## Worked example: searching crystals that contain aluminium for a target effective electron mass

Let us find, among 10 crystals that contain aluminium, one whose effective electron mass is 1.654 mₑ within 0.020 mₑ. We calculate the candidates one by one with TASK in VASP 6.6.1. All crystal structures were first relaxed with r2SCAN, and the calculations were then done on those structures.

Here is the band gap of each candidate, taken from earlier calculations.

| candidate | structure | band gap (eV) |
|---|---|---|
| AlIn5As3P3 | P3m1 | 1.44 |
| NbAlO4 | P2/c | 4.22 |
| Sc2AlIn2N5 | R3m | 1.84 |
| AlGa3Sb2As2 | Cmm2 | 0.88 |
| AlGa2Ag3O6 | C2/m | 1.95 |
| AlGaSbAs | P3m1 | 0.44 |
| Al2Ga2Sb3P | Cmm2 | 0.96 |
| AlGa3Sb3P | R3m | 0.81 |
| BaHfAl2O6 | P4/mmm | 3.14 |
| Al3BAsP3 | Pmm2 | 1.47 |

Among crystals that contain aluminium, a larger band gap has mostly gone with a larger effective electron mass in earlier results, which tells us where to look.

The first candidate is Al3BAsP3. Its effective electron mass comes out as 0.390 mₑ. This is too low, so a crystal with a larger band gap is chosen next: NbAlO4, with a band gap of 4.22 eV. It gives 1.646 mₑ. That matches the target of 1.654 mₑ, so the search ends with this crystal.